The strain along [010] under uniaxial stress at which Ta2O5 (Pmm2) has the wanted uniaxial stress

The question is which strain along [010] under uniaxial stress gives Ta2O5 (Pmm2) a uniaxial stress of 1.6 GPa, to within 0.3 GPa. I answered it with PBE calculations in VASP 6.6.1. Runs are only available at -1.6, -0.8, +0.8 and +1.6 %.

First run at -0.8 %, result -1.7 GPa.

Since more stretching needs more tensile stress and the value so far is too low, +0.8 % is the next setting to try. It gives 1.5 GPa.

That is within the tolerance, so the search stops here.